From 15 crystals of space group P4/mmm that contain sulfur, a crystal is to be identified whose transverse speed of sound is 2.00 km/s, within 0.09 km/s. The transverse speed of sound is obtained one candidate at a time from SevenNet-0 calculations in SevenNet 0.13.0.

The table below lists the mean atomic mass of each candidate, which is already known.

```
candidate  mean atomic mass (u)
Pb2SeS                    131.4
TiCdSO2                    44.9
SnPbSO2                    78.0
TiSnSO2                    46.1
HfSnSO2                    72.3
SnPb3S4                   108.6
Ca2SO                      32.1
GePb3S4                   102.8
SrSnSO2                    54.1
MgZnS2                     38.5
PbSnS2                     97.5
CaSnSO2                    44.6
YPbPS                      89.8
NaInS                      56.6
Zr2SN                      57.1
```

The choice is guided by earlier results for crystals of space group P4/mmm that contain sulfur: where the mean atomic mass is higher, the transverse speed of sound mostly takes a smaller value.

For TiCdSO2, the first candidate, the calculation gives 3.83 km/s.

The value is too high. Taking SnPb3S4 next, whose mean atomic mass is 108.6 u and thus higher, gives 1.81 km/s.

A straight line through the last two results puts the target at a mean atomic mass of about 102.6 u. Of the crystals left, GePb3S4 comes nearest, with 102.8 u. It gives 1.99 km/s.

The result matches the target of 2.00 km/s within the tolerance, so this crystal is the one looked for, found after three runs.